Finding a crystal with the wanted mean nearest-neighbour distance among crystals of space group Pmn2_1

Using PBEsol in GPAW, we go through 13 crystals of space group Pmn2_1 one by one, looking for a mean nearest-neighbour distance of 2.6169 Å within 0.0300 Å.

We already have the mean atomic mass for all candidates, as listed below.

```json
[
  {"candidate": "LaTiSi2", "mean atomic mass (u)": 60.74},
  {"candidate": "HfTiSi2", "mean atomic mass (u)": 70.63},
  {"candidate": "HgGeSe2", "mean atomic mass (u)": 107.79},
  {"candidate": "ZnNiAs2Te2", "mean atomic mass (u)": 88.19},
  {"candidate": "FeCoB2", "mean atomic mass (u)": 34.10},
  {"candidate": "Ga2TeS", "mean atomic mass (u)": 74.78},
  {"candidate": "CoPdB2", "mean atomic mass (u)": 46.74},
  {"candidate": "TiPtSi2", "mean atomic mass (u)": 74.78},
  {"candidate": "In6FeOs", "mean atomic mass (u)": 116.87},
  {"candidate": "AlInAsP", "mean atomic mass (u)": 61.92},
  {"candidate": "SnGeSiC", "mean atomic mass (u)": 57.86},
  {"candidate": "FeTeSe", "mean atomic mass (u)": 87.47},
  {"candidate": "AlInP2", "mean atomic mass (u)": 50.94}
]
```

For crystals of space group Pmn2_1, earlier calculations suggest that the mean atomic mass and the mean nearest-neighbour distance tend to rise together: a higher mean atomic mass mostly means a larger mean nearest-neighbour distance. That guides which candidate to try. Our first calculation is for ZnNiAs2Te2 and gives 2.3910 Å. That is too low, so a crystal with a higher mean atomic mass is next: In6FeOs, whose mean atomic mass is 116.87 u. It gives 2.6083 Å. This crystal meets the requirement, which finishes the search after two runs.